At what biaxial strain in the (110) plane does the minimum direct gap of Ba2SnO4 (I4/mmm) come to 2.76 eV, within 0.04 eV? Calculations with PBE in FLEUR MaX-R8.1 answer this. Structures had previously been relaxed with PBEsol. Values exist only at -3, -1.5, 0, +1.5 and +3 %, with no intermediate settings.

The first run, at +1.5 %, gives 2.99 eV.

As the value is too high and the trend unknown, a second run at +3 % yields 2.76 eV.

This meets the target within the tolerance and concludes the search.